At which share of Cu replaced by Pd does CuRh (WC type) have a density of states near the Fermi level of 1.45 states/eV per atom, within 0.04 states/eV per atom? To be answered by PBE calculations in Quantum ESPRESSO. Runs are available only at 0, 33.3, 66.7 and 100 %.

The first calculation, at 100 %, gives 1.97 states/eV per atom. Result of the first run is above the target. That run already sat at the limit of the range, so the search can only move one way. 66.7 % gives 1.64 states/eV per atom. Estimate by straight line: 48 %. Next run at 33.3 %: 1.44 states/eV per atom. The result is close enough to 1.45 states/eV per atom. Search ends.